The volume per atom of Al5GaN6 (P31m) is to be brought to 10.759 Å³, within 0.006 Å³, by adjusting the strain along [1-100] under uniaxial stress. All runs use PBE in VASP 6.6.1. The admissible settings are limited to -1, -0.5, 0, +0.5 and +1 %.

The run at 0 % returns 10.818 Å³.
At this stage the result is too high. It is known that stretching a crystal usually gives it more volume. The search therefore moves to −1 %, where the value is 10.760 Å³.
This lies within the tolerance, and the search ends here.